## Finding a crystal with a given volume per atom among crystals of space group Imm2

Goal: among 15 crystals of space group Imm2, a crystal with a volume per atom of 10.459 Å³ (within 0.800 Å³). Each candidate was run singly with PBEsol in VASP 6.6.1. Before the runs, the mean atomic mass of all candidates was available, as follows.

| candidate | mean atomic mass (u) |
|---|---|
| Sc2GeTe2Se2 | 82.24 |
| ZrHfSi2O8 | 37.82 |
| ZrHfS | 100.59 |
| Ga2In3AsP4 | 68.27 |
| GaSb2As3 | 89.67 |
| Al2GaP3 | 36.10 |
| In2B3N5 | 33.21 |
| GaIn4Sb3P2 | 95.62 |
| Hf2SiPbO8 | 60.02 |
| Cd2HgTe2S | 118.78 |
| Cu2SnO3 | 48.97 |
| Hg7Se6S | 136.43 |
| Mg6Zn2Te7Se | 78.05 |
| Na2LiN3O6 | 15.91 |
| LiNO2 | 13.24 |

Among crystals of space group Imm2, a higher mean atomic mass had mostly gone with a larger volume per atom in earlier results. The search was steered by this.

Started with Mg6Zn2Te7Se, which gave 25.096 Å³.

The last result was above the target. Next was Na2LiN3O6, chosen for its lower mean atomic mass of 15.91 u, and it gave 12.201 Å³.

Result too high. Moved to a lower mean atomic mass with LiNO2 (13.24 u): 10.069 Å³.

That matched the target of 10.459 Å³ within the tolerance, and the search among crystals stopped here.